Which of 12 crystals of space group P-6m2 reaches a shear modulus of 162.4 GPa within 6.0 GPa? We answer this by calculating each candidate in turn with PBEsol in VASP.

From earlier calculations, the volume per atom of each candidate is known:

| candidate | volume per atom (Å³) |
|---|---|
| ZrHfC2 | 12.4 |
| MgCdSe2 | 25.8 |
| GaAg2Au | 16.6 |
| BaPdAs | 25.3 |
| Ba3SeS2 | 32.7 |
| Co2CuAg | 12.4 |
| In3Br2Cl | 32.5 |
| MgHgSe2 | 26.4 |
| MgZnSe2 | 23.2 |
| Sc2CuAgO4 | 13.1 |
| NiRu3 | 12.7 |
| HfVN2 | 9.9 |

Among crystals of space group P-6m2, a larger volume per atom mostly goes with a lower shear modulus, according to earlier results. The search uses this to pick the next candidate. The search starts with MgZnSe2 and yields 17.5 GPa. Too low. The next candidate, ZrHfC2, has a smaller volume per atom (12.4 Å³) and yields 150.6 GPa. The value falls short, so we move to HfVN2, with a smaller volume per atom of 9.9 Å³. It returns 157.4 GPa. That matches the target of 162.4 GPa, and the search stops after three runs.